At which pressure does the mean nearest-neighbour distance of CuAg5As2S8 (C2) come to 2.300 Å, within 0.001 Å? This was determined from PBEsol calculations performed in Quantum ESPRESSO 7.5. Runs are available at 0, 0.5, 1, 1.5 and 2 GPa and at no other settings.

An initial calculation at 0 GPa returned 2.311 Å.

It is known that pressure usually brings the atoms closer together. With the current value too high, the search moved to 1 GPa, where the result was 2.301 Å. The target is satisfied at 1 GPa, where the value is 2.301 Å. This required two runs.